**Finding the biaxial strain in the (001) plane that sets the density of NiCu4Ag2Pt (P4/mmm)**

At which biaxial strain in the (001) plane does the density of NiCu4Ag2Pt (P4/mmm) reach 11.060 g/cm³, within 0.010 g/cm³? Calculations with EAM in LAMMPS answer this. Only the values -2.4, -1.2, 0, +1.2 and +2.4 % can be sampled in the calculations.

We start at -2.4 %. The result is 11.168 g/cm³. The value so far is too high. We know that stretching a crystal usually lowers its density. The next run therefore used -1.2 %. It gave 11.131 g/cm³. A linear estimate from the last two runs puts the target near +1.1 %. The closest setting is +1.2 %. It gives 10.986 g/cm³. From a straight line through the last two points, the target lies at about 0.0 %. The run at 0 % gives 11.067 g/cm³. This is within the tolerance of the target. The search ends here.